# Finding the right pressure for a target change in volume per atom in ZrTiSi2 (Pmmm)

At which pressure does the change in volume per atom of ZrTiSi2 (Pmmm) come to -4.8 %, within 0.3 %? I tried to answer this with PBE calculations in SIESTA. Only the following settings could be computed: 3, 6, 9 and 12 GPa.

At 12 GPa, the result is -8.5 %.

Because I had started at an extreme setting and fallen short, there was only one direction left to go. I moved to 9 GPa and obtained -6.8 %.

A straight line through the last two runs reaches the target at about 5.5 GPa. The nearest setting available is 6 GPa, and it gives -4.8 %.

Since this is within the tolerance, there was no need for another run.